### A crystal with the wanted maximum atomic spin moment among crystals of space group P4/mmm that contain platinum

Which of the 8 crystals of space group P4/mmm that contain platinum has a maximum atomic spin moment of 3.510 μB, give or take 0.070 μB? I checked one candidate at a time with AM05 calculations in VASP 6.6.1.

I have listed the density of states near the Fermi level for every candidate below, as known from earlier calculations.

```
candidate,DOS within 0.2 eV of the Fermi level (states/eV per atom)
Fe2Ni5Pt,0.81
Mn2Pd5Pt,1.02
Co2Ni5Pt,1.46
CoPt,1.11
MnFe2PdPt2,0.74
MnFe2NiPt2,0.92
Mn2Ni5Pt,1.11
MnFe2CoPt2,0.74
```

The guide here was a trend from earlier results for crystals of space group P4/mmm that contain platinum, in which a higher density of states near the Fermi level mostly comes with a smaller maximum atomic spin moment.

CoPt came first and gave 1.814 μB. Since the result was too low, I moved to a crystal with a lower density of states near the Fermi level, MnFe2PdPt2 (0.74 states/eV per atom), and got 3.529 μB. This one fits, and the search ended after two runs.